The task is to find a crystal with a longitudinal speed of sound of 6.70 km/s among 12 crystals of space group P-42_1m. A result within 0.09 km/s counts. We run MACE-MPA-0 in MACE 0.3.16, one candidate at a time. Earlier calculations give the volume per atom of each candidate. They are listed below.

| candidate | volume per atom (Å³) |
|---|---|
| Lu2Si3N4O3 | 11.59 |
| MgBi2O6 | 13.82 |
| HfNbO4 | 12.58 |
| Y2Si3N4O3 | 11.99 |
| HfGeO4 | 11.12 |
| TiSiO4 | 9.21 |
| MgAs2O6 | 10.30 |
| HfVO4 | 11.54 |
| TiNbO4 | 11.53 |
| TaNbO4 | 12.12 |
| TiVO4 | 10.55 |
| TaVO4 | 11.53 |

For crystals of space group P-42_1m, past results show a trend. When the volume per atom is larger, the longitudinal speed of sound is mostly lower. We let this guide the search.

We start with TiSiO4. The result is 10.36 km/s. Above the target, so the next candidate should have a larger volume per atom. Y2Si3N4O3, at 11.99 Å³, gives 8.30 km/s. Too high, so the next pick has a larger volume per atom. That is MgBi2O6, at 13.82 Å³, and it comes out at 4.84 km/s. Fit a straight line to the last two points. The target falls at a volume per atom of roughly 12.84 Å³. We pick HfNbO4 (12.58 Å³), the nearest one left. We get 6.32 km/s. From a straight line through the last two results, we expect the target near a volume per atom of 12.26 Å³. Among those left, TaNbO4 is nearest, with 12.12 Å³. There we get 6.71 km/s. We have found the crystal we were looking for. The search is over.